### Tuning the lattice parameter c of YScGaN3 (Imm2) by pressure

At which pressure the lattice parameter c of YScGaN3 (Imm2) reaches 9.29 Å, within 0.01 Å, is determined below by a series of PBEsol calculations in VASP. The available runs are restricted to the settings 0, 5, 10 and 15 GPa.

The search starts at 0 GPa, where the result is 9.49 Å. The last value was too high. Because pressure usually shortens the lattice parameters, the search continued at 5 GPa, where the value is 9.42 Å. From the last two runs, a linear estimate puts the target at approximately 14.3 GPa. The next run is therefore at 15 GPa, the nearest setting available, and gives 9.28 Å. The result agrees with the target of 9.29 Å within the tolerance, so no further run is needed.